So for Al2GaAs2P (P3m1), we're looking for the pressure where the minimum direct gap comes out at 1.497 eV, within 0.020 eV. The runs are PBE, done in FLEUR MaX-R8.1. The geometries here were relaxed with PBEsol first. These calculations used them as they were. We can't pick any setting we like. We can run at 0, 1.5, 3, 4.5 and 6 GPa, and only there.

We start at 0 GPa. That gives 1.436 eV.

The first run used the extreme setting. Its value came out too low. That leaves one direction. We try 1.5 GPa and get 1.541 eV.

We cannot meet the target of 1.497 eV with any setting. The two neighbours 0 GPa and 1.5 GPa bracket it. Each one misses. The closer one is 1.5 GPa, at 1.541 eV. Straight-line interpolation gives about 0.9 GPa.